Which of the crystals of space group P3m1 that contain selenium has the mean nearest-neighbour distance we need

We are looking among 14 crystals of space group P3m1 that contain selenium for one with a mean nearest-neighbour distance of 2.54 Å, to within 0.01 Å. Each candidate is calculated separately with PET-OMAD-S in UPET. Each candidate's mean atomic mass is known in advance and given below.

| candidate | mean atomic mass (u) |
|---|---|
| Cd2PbSe3 | 111 |
| ZnCd2SeS2 | 72 |
| ZnHgTeSe | 118 |
| Zn3Cd3Se5S | 80 |
| Zn2TeSe | 84 |
| ZnCd2Se3 | 88 |
| Mg3Se2S | 44 |
| Mg2HgPbSe4 | 97 |
| Zn2Cd2SeS3 | 66 |
| Zn2Hg2SeS3 | 88 |
| ZnCd3TeSe3 | 96 |
| CdHgTeSe | 130 |
| Hg4Se3S | 134 |
| CdPbSe2 | 119 |

To pick candidates we lean on earlier results for crystals of space group P3m1 that contain selenium: those with a higher mean atomic mass mostly have a larger mean nearest-neighbour distance.

We begin with Zn2TeSe and obtain 2.49 Å. The result is below the target. We move to a higher mean atomic mass and pick Mg2HgPbSe4 (97 u), which gives 2.63 Å. That is too high, so next we take a crystal with a lower mean atomic mass: ZnCd2Se3, whose mean atomic mass is 88 u. It gives 2.54 Å. This is close enough to the target of 2.54 Å, and the search ends with this crystal after three runs.